A target elastic constant C11 among crystals with the Heusler structure

Calculations with r2SCAN in VASP search 13 crystals with the Heusler structure for an elastic constant C11 of 151.36 GPa, within 20.00 GPa. One candidate is calculated at a time.

The mean nearest-neighbour distance of every candidate is known from earlier calculations. It is listed in the following table.

```
candidate  mean nearest-neighbour distance (Å)
TaAlFe2                                   2.54
LaTlHg2                                   3.26
FeNi2Sb                                   2.59
MnCo2Si                                   2.42
ZrCo2Sn                                   2.71
LaAlHg2                                   3.17
ZrGaCo2                                   2.61
NbAlFe2                                   2.54
MgScAg2                                   2.91
TiRu2Sn                                   2.71
MgNi2Sb                                   2.65
VAlFe2                                    2.45
MnPd2Sn                                   2.77
```

Among crystals with the Heusler structure, a larger mean nearest-neighbour distance mostly goes with a lower elastic constant C11, according to earlier results. The search made use of this. ZrCo2Sn is calculated first. Its elastic constant C11 comes out as 254.33 GPa. This lies above the target. A larger mean nearest-neighbour distance is needed. MgScAg2 has 2.91 Å and gives 103.23 GPa. The last two results define a straight line. It reaches the target near a mean nearest-neighbour distance of 2.85 Å. MnPd2Sn, with 2.77 Å, is closest. It yields 155.72 GPa. This crystal is the one sought. The search needed three runs in total.